## The formation energy of crystals that contain cadmium and the search for a target value

I wanted to find out which of 12 crystals that contain cadmium had a formation energy of -0.57 eV/atom, within 0.05 eV/atom. The candidates were calculated one at a time with r2SCAN in GPAW 26.7.0.

For all candidates, the mean atomic mass was already available, as shown in the table.

| candidate | structure | mean atomic mass (u) |
|---|---|---|
| Mg3CdO4 | Pm-3m | 31 |
| Cd4Te3S | Cm | 108 |
| ZnCdHgSe3 | P3m1 | 103 |
| Mg3Zn3Cd2Te8 | Cmm2 | 95 |
| CdCu2SnO4 | C2/m | 53 |
| CdAu5 | F-43m | 183 |
| GaInCdS4 | Ama2 | 61 |
| NaAlCd2Te4 | I-42m | 98 |
| Cd4TeSeS2 | Cm | 90 |
| Zn3CdO4 | I-42m | 47 |
| Cd2PCl | P3m1 | 73 |
| BaCdFeH6 | F-43m | 35 |

For crystals that contain cadmium, earlier results had shown that a higher mean atomic mass mostly went with a higher formation energy. The next candidate was chosen with this in mind.

The first calculation was for Zn3CdO4, and the result was -1.49 eV/atom.

Since the result was below the target, I moved to a higher mean atomic mass and took Cd4Te3S (108 u). This gave -0.60 eV/atom.

This identified the crystal that had been sought, so no more candidates were checked.